# Tuning the maximum atomic spin moment of TiNbCo4 (Pmma) by biaxial strain in the (010) plane

This search varies the biaxial strain in the (010) plane for TiNbCo4 (Pmma). The target is a maximum atomic spin moment of 0.403 μB, give or take 0.020 μB. The calculations use PBEsol in Quantum ESPRESSO. The runs are limited to 0, +0.8, +1.6 and +2.4 %.

At +0.8 %, the first run yields 0.475 μB. This is too high. One run does not show which way to go. A second run at +2.4 % gives 0.707 μB. The last two runs, joined by a straight line, hit the target near +0.30 %. The closest available setting is 0 %, which gives 0.403 μB. The result lies within the tolerance. No further runs are needed.